Calculations with GFN1-xTB in tblite 0.8.0 are used to find the biaxial strain in the (110) plane at which AlAs (zinc blende) has a density of 3.97 g/cm³, within 0.01 g/cm³. The workflow accepts -2.4, -1.6, -0.8 and 0 % as settings and no others.

The first run, at 0 %, gives 3.90 g/cm³. It is known that stretching a crystal usually lowers its density. As the value so far is too low, -1.6 % is the appropriate next setting. It yields 3.97 g/cm³. With this result inside the tolerance, the workflow finishes after two runs.